Screening crystals that contain antimony by band gap

The question is which of 9 crystals that contain antimony has a band gap of 5.54 eV, to within 0.04 eV. The band gap is calculated for one candidate at a time with GPAW at the HSE06@PBE level. The calculations start from structures that had been relaxed with PBE. The candidates, together with their mean atomic mass, already known, are set out below.

```
candidate,structure,mean atomic mass (u)
BaCdSbF,P4/nmm,97.62
LiBeSb,P6_3/mmc,45.90
Al3SbAs2,I-4m2,58.76
Al4In4SbAs3P4,R3m,64.85
Al3GaIn2Sb6,Cm,92.57
In3SbS4,I-43m,74.31
Cs4Sb3As2P,Cm,107.77
MgSbF5,P2_1/c,34.44
Ca4SbPI2,C2/m,70.86
```

Earlier results for crystals that contain antimony show that those with a higher mean atomic mass mostly have a smaller band gap, and this guides the choice of candidate.

The first candidate is Cs4Sb3As2P, whose band gap comes out at 0.86 eV. The value lies below the target, and LiBeSb, whose mean atomic mass of 45.90 u is lower, is tried next. The result is 1.51 eV. This is too low, so a crystal with a lower mean atomic mass is taken next: MgSbF5, whose mean atomic mass is 34.44 u. It gives 5.54 eV. This is the crystal that was looked for, and no further candidates need be examined.